Calculations with PET-MAD-S 1.6 in UPET 0.3.1 are used to find which of 11 crystals that contain silicon has an elastic constant C12 of 141.52 GPa. Candidates are taken one by one, and a deviation of up to 4.00 GPa is accepted.

Previous calculations provide the mean nearest-neighbour distance for all candidates:

<table>
<tr><th>candidate</th><th>structure</th><th>mean nearest-neighbour distance (Å)</th></tr>
<tr><td>Al4SiC2</td><td>R3m</td><td>2.11</td></tr>
<tr><td>MgSiAsP</td><td>R3m</td><td>2.34</td></tr>
<tr><td>Zr4WSi5</td><td>R-3m</td><td>2.63</td></tr>
<tr><td>SiSnAs2</td><td>I-42d</td><td>2.50</td></tr>
<tr><td>ZnSiBi2</td><td>R3m</td><td>2.69</td></tr>
<tr><td>Zr2CuAuSi4</td><td>P-4m2</td><td>2.62</td></tr>
<tr><td>K2HgSiSe4</td><td>I-4</td><td>2.61</td></tr>
<tr><td>Si3Ge3N8</td><td>R-3m</td><td>1.83</td></tr>
<tr><td>Si2CN</td><td>R-3m</td><td>2.04</td></tr>
<tr><td>SrMgSi</td><td>P-6m2</td><td>2.92</td></tr>
<tr><td>Si3GeSn2N8</td><td>R3m</td><td>1.92</td></tr>
</table>

For crystals that contain silicon, earlier results show that the elastic constant C12 is mostly lower where the mean nearest-neighbour distance is larger. This helps in choosing which candidate to try.

The first candidate is Si3GeSn2N8. Its elastic constant C12 comes out as 132.10 GPa. That is too low, so the next candidate has a smaller mean nearest-neighbour distance: Si3Ge3N8, with 1.83 Å. It gives 142.07 GPa. This is the crystal the search was aiming for.